## Screening of crystals that contain molybdenum by maximum lasting d-shell moment

The aim is to identify which of 17 crystals that contain molybdenum has a maximum lasting d-shell moment of 1.66 μB within 0.04 μB. Candidates are calculated one after another with PBEsol+DMFT in w2dynamics 1.1.5 on the bands of Quantum ESPRESSO 7.5. The crystal structures used here had been relaxed beforehand with r2SCAN. The calculations assume a paramagnet at 600 K. Earlier calculations provide the maximum instantaneous d-shell moment for each candidate. These values are collected below.

```
candidate  structure  max. instantaneous moment of a d shell (μB)
WMoN2           Pmm2                                          1.7
WMoSi4        P4/nmm                                          1.7
Pd4Mo           I4/m                                          1.9
WMo             Cmmm                                          1.7
Al4CuMo       I4/mmm                                          1.7
CoMo       CsCl type                                          1.8
MoC         P6_3/mmc                                          1.7
MoO2        P4_2/mnm                                          2.1
TaMoN2          Pmm2                                          1.7
Ta5Mo           Cmmm                                          1.7
HfMo2N          Cmmm                                          1.8
W3Mo2C5        P-6m2                                          1.7
Rh2WMo        P4/mmm                                          1.8
IrMo3          Pm-3n                                          1.8
TaNb2MoC2       P3m1                                          1.7
AlWMo2      P4_2/mmc                                          1.7
Mg2CrMoN4      P-3m1                                          1.9
```

Earlier results for crystals that contain molybdenum show that those with a larger maximum instantaneous d-shell moment mostly have a larger maximum lasting d-shell moment. This is used to guide the choice of candidates.

The calculation of Rh2WMo is carried out first and gives 0.05 μB. The last result falls short of the target. A candidate with a larger maximum instantaneous d-shell moment is therefore calculated: MoO2 (2.1 μB), which yields 1.63 μB. This crystal is therefore accepted as the one looked for, and the search is concluded.